# Target volume per atom of Co3Ru2Si10 (R-3m) by varying the pressure

At which pressure does the volume per atom of Co3Ru2Si10 (R-3m) reach 12.78 Å³, within 0.03 Å³? Calculations with PBEsol in VASP answer this. No setting other than 0, 2.5, 5 and 10 GPa can be run.

Starting at 5 GPa, we obtain 13.05 Å³. With the value too high and given that pressure lowers the volume per atom, the search continues at 10 GPa: 12.76 Å³. That matches 12.78 Å³ within tolerance, so the search stops here, after two runs. Interpolation between the runs gives about 9.66 GPa for exactly 12.78 Å³.